Question: at which strain along [001] under uniaxial stress does the maximum zone-centre vibration frequency of SrTi2PbO6 (Imm2) reach 785 cm⁻¹, within 1 cm⁻¹? Answered by calculations with MACE-MPA-0 in MACE. Restriction: the setting is limited to -1.5, 0, +1.5 and +3 %.

First run, at 0 %: 792 cm⁻¹.

Since the value is too high and one run cannot show the direction, the next run is at +3 %. It gives 785 cm⁻¹. This is close enough to the target, and the search ends here after two runs.